**Tuning the film height of HfSnSe2S2 (single layer) by biaxial strain in its plane**

We look for the biaxial strain in its plane that brings the film height of HfSnSe2S2 (single layer) to 3.252 Å, to within 0.009 Å, calculating with PBEsol in VASP. Only the settings 0, +1.5, +3 and +6 % were available for the calculations.

At +6 %, the first calculation gives 3.061 Å. With the first run at an extreme setting and its value too low, every remaining setting lies on one side of it. Of these, we take +3 % next, and it gives 3.175 Å. A straight line through the last two runs reaches the target at about +1.0 %. The nearest available setting is +1.5 %, which gives 3.223 Å. Drawing a straight line through the last two results, we expect the target at about +0.6 %. The nearest setting we can use is 0 %. It gives 3.269 Å. Between the neighbouring settings 0 % and +1.5 %, the result passes from one side of 3.252 Å to the other, yet neither value is within the tolerance. We therefore keep 0 %, which gives 3.269 Å. A straight line through the two results suggests that the target would be met at about +0.6 %.

The runs discussed so far are summarised below in the order in which they were performed.

```
strain (%)  height (Å)
6                3.061
3                3.175
1.5              3.223
0                3.269
```